This section traces a search for the share of Ba replaced by Sr at which the mean nearest-neighbour distance of BaNiO2 (Cmcm) equals 2.066 Å, within 0.002 Å, based on HSE06 calculations performed in VASP. No settings other than 0, 25, 50, 75 and 100 % were considered in the runs.

The search opens with a run at 50 %, which gives 2.059 Å. That falls short of the target. To learn which way the value moves, a second run is made at 100 %, yielding 2.039 Å. Fitting a straight line to the last two results gives an estimate of about 33 %. The nearest available choice is 25 %, where the calculation returns 2.067 Å. That result is close enough to the target, so no further runs are needed. In total the search took three runs.